### How the band gap of SiGe3O8 (P2/m) responds to biaxial strain in the (100) plane

At which biaxial strain in the (100) plane does SiGe3O8 (P2/m) have a band gap of 1.72 eV, to within 0.03 eV? We address this with LDA calculations in GPAW. The crystal structures were relaxed beforehand with r2SCAN. Only the settings -1, 0, +1 and +2 % were available for the runs.

A first calculation at 0 % returns 2.06 eV. The value is too high. A single run cannot show the trend, so we also run at -1 %. That gives 2.25 eV. By a linear estimate, the target lies at roughly +1.8 %. The run is made at +2 %, the nearest available setting. It returns 1.74 eV. The result falls within the tolerance. In total, the search took three runs.

All runs are collected in the following table. They appear in the order in which they were carried out.

| strain (%) | band gap (eV) |
|---|---|
| 0 | 2.06 |
| -1 | 2.25 |
| 2 | 1.74 |